Which of 14 crystals of space group C2/m has a bulk modulus of 117.73 GPa, within 4.00 GPa? To answer this, the bulk modulus was calculated one candidate at a time using SevenNet-0+D3(BJ) in SevenNet.

The following table summarises the volume per atom of each candidate as known from earlier calculations.

```
candidate   volume per atom (Å³)
BaSi2O5                     11.3
LuGaO3                      12.9
Y2InCu3O6                   14.9
YIn2Cu3O6                   14.4
Sr2ZnTeO6                   12.7
PtSn2S6                     20.7
Sr2SnPbO6                   14.3
ScGaCu2O4                   12.0
ScInCu2O4                   13.4
Na2CeYSe4                   25.6
ZnSnO3                      12.9
ScAlCu2O4                   11.4
AlGaCu2O4                   10.5
LaY5Nb2O14                  13.4
```

Previous results for crystals of space group C2/m reveal a tendency for a larger volume per atom to accompany a lower bulk modulus, and the candidates were chosen with this in mind.

Starting with Sr2ZnTeO6, the bulk modulus comes out as 121.74 GPa. This is too high, so the next candidate should have a larger volume per atom: LuGaO3, with a volume per atom of 12.9 Å³, which gives 133.98 GPa. Contrary to the rule of thumb, the result for LuGaO3 went away from the target, showing that the volume per atom is not all that counts, and so the search carries on. Because the last result is too high, Y2InCu3O6 was taken next, as its volume per atom of 14.9 Å³ is larger, and the calculation gives 118.46 GPa. As this falls within the allowed deviation from 117.73 GPa, this crystal is the one that was sought, and the search stopped here.